The task here is to find the biaxial strain in the (100) plane that brings the density of MnFeCoPt (Pmmm) to 13.055 g/cm³, with a tolerance of 0.010 g/cm³. The answer comes from calculations with PET-OMat-S using UPET. Calculations are available only at the following settings: -1, -0.5, 0, +0.5 and +1 %.

The search begins at 0 %, where the result is 13.119 g/cm³. The value so far is too high. Since stretching a crystal usually lowers its density, the next setting should lie on the side this indicates, so we try +1 %. It gives 12.970 g/cm³.

From a straight line through the two most recent results, the target lies at about +0.43 %. So the next run is at +0.5 %, the nearest available setting. It gives 13.058 g/cm³. This is within the tolerance of the target, so the search ends here.